**Choosing the biaxial strain in the (001) plane that gives SiGe3O8 (C2) a target density**

Suppose we need SiGe3O8 (C2) with a density of 3.600 g/cm³, within 0.009 g/cm³. Which biaxial strain in the (001) plane achieves this? Calculations with PBEsol in Quantum ESPRESSO will tell. Calculations are available only at the following settings: -1, 0, +1 and +2 %.

To start, we try 0 %, which gives 3.542 g/cm³.

So far the result is too low. We know that stretching a crystal usually lowers its density. Following that, the next run uses −1 % and yields 3.600 g/cm³. Here the result meets the target within the tolerance, and the search is complete after two runs.